The task was to determine the strain along [0001] under uniaxial stress that brings the bulk modulus of ZnBeS2 (P3m1) to 88.06 GPa within 0.50 GPa. I used PBEsol in Quantum ESPRESSO 7.5 for this. The calculations can only be carried out at -2, -1, 0, +1 and +2 %, so the answer is limited to these settings.

The starting point was 0 %, where the result was 85.82 GPa. Since the value was too low and the direction was not yet known, I made a second run at -2 %, obtaining 90.23 GPa. A linear estimate based on the last two runs gives about -1.0 %, so I took the nearest available setting, -1 %. It gave 88.07 GPa. With this result the target is met within the tolerance, after three runs.